### Setting the minimum direct gap of MgTe (NiAs type) through control of thickness of a film with (10-10) faces

Calculations with PBE in VASP 6.6.1 serve to establish the thickness of a film with (10-10) faces at which MgTe (NiAs type) attains a minimum direct gap of 1.51 eV, within 0.03 eV. The available runs are restricted to the settings 7.3, 11, 14.7 and 18.3 Å.

The initial run is made at 11 Å and gives 1.59 eV.

The value is too high, but one run alone does not indicate the direction of change, so a second run follows at 14.7 Å, giving 1.49 eV.

At 14.7 Å the result is 1.49 eV, which meets the target of 1.51 eV. The search took two runs.